Search among films with (11-20) faces for a given surface energy

Target surface energy: 1.31 J/m², within 0.10 J/m². Candidates: 8 films with (11-20) faces. Calculated one by one, PET-OMAD-S, UPET 0.3.1. Earlier calculations give the mean nearest-neighbour distance of each candidate. They are listed below.

| candidate | crystal structure | film | mean nearest-neighbour distance (Å) |
|---|---|---|---|
| Ge2SnTe2Se(11-20) | P3m1 | 4.2 Å | 2.695 |
| TiNbC(11-20) | P3m1 | 4.6 Å | 2.044 |
| LiHfGa(11-20) | P-6m2 | 11.0 Å | 2.590 |
| HfNbCN(11-20) | R3m | 4.8 Å | 2.145 |
| Cd5Te4S(11-20) | R3m | 8.9 Å | 2.683 |
| AlBPN(11-20) | P3m1 | 6.3 Å | 1.693 |
| SrCuP(11-20) | P6_3/mmc | 8.3 Å | 2.484 |
| Nb2C(11-20) | CdI2 type | 4.7 Å | 2.089 |

For films with (11-20) faces, a larger mean nearest-neighbour distance mostly goes with a lower surface energy. That is from earlier results. We use it to pick the next candidate.

1. Started with AlBPN(11-20). Got 1.45 J/m².
2. Over target, so larger mean nearest-neighbour distance next. Candidate Nb2C(11-20), mean nearest-neighbour distance 2.089 Å. Result: 3.01 J/m².
3. Result for Nb2C(11-20) went the wrong way. Mean nearest-neighbour distance alone does not decide it. Continuing. Over target, so larger mean nearest-neighbour distance next. Candidate LiHfGa(11-20), mean nearest-neighbour distance 2.590 Å. Result: 1.33 J/m².

The crystal we looked for is found. The search ends.